Which of the 11 point defects in crystals that contain nitrogen has a substitution energy of 1.40 eV? A result within 0.10 eV is accepted, and the substitution energy is obtained for each candidate separately from PET-OMat-S calculations in UPET 0.3.1.

The change in volume per atom of each candidate is known from earlier calculations and is listed in the table below.

```
candidate,crystal structure,defect,change in volume (%)
Al3InN4,Pm-3m,"Ti-doped, cell of 32 atoms",-2.7
GaInN2,P3m1,"C-doped, cell of 36 atoms",0.6
YAlInN3,P3m1,"Zn-doped, cell of 54 atoms",0.7
Ge2SiN4,Cc,"Ga-doped, cell of 28 atoms",0.9
Si2GeN4,P2_1/m,"V-doped, cell of 28 atoms",2.1
Hf2Mo2CN,Cmmm,"P-doped, cell of 24 atoms",4.5
Sc3In2N5,R-3m,"Sn-doped, cell of 30 atoms",0.1
MnCN2,R-3m,"Ge-doped, cell of 32 atoms",2.9
NbMoCN,P6_3mc,"P-doped, cell of 32 atoms",2.5
SiGe2Sn3N8,Pm,"Sb-doped, cell of 42 atoms",0.4
Si3Ge2SnN8,Pm,"Sb-doped, cell of 28 atoms",2.8
```

The selection is guided by earlier results for point defects in crystals that contain nitrogen, in which a larger change in volume per atom mostly accompanies a higher substitution energy.

A first calculation is made for Zn-doped YAlInN3, giving 2.58 eV. As the result is too high, Sn-doped Sc3In2N5 is taken next, its change in volume per atom of 0.1 % being smaller. The calculation gives 0.61 eV. Drawing a straight line through the two most recent results places the target near a change in volume per atom of 0.3 %. The candidate closest to this is Sb-doped SiGe2Sn3N8 (0.4 %), which yields 1.36 eV. This result is within the tolerance of the target, so the search among the crystals is complete.